Setting isotropic strain to reach a chosen volume per atom in Ru (hcp)

This brief records a search for the isotropic strain that brings the volume per atom of Ru (hcp) to 12.87 Å³, to within 0.06 Å³, using r2SCAN as implemented in the unnamed code. Calculations are available only at the following settings: -3, -2.5, -2, -1.5, -1, -0.5 and 0 %.

The run at 0 % returns 13.50 Å³. At this stage the result is too high. It is known that a stretched lattice has more volume per atom. The search therefore moves to -1.5 %, where the value is 12.90 Å³. The target is thereby reached within the tolerance, which ends the search after a total of two runs.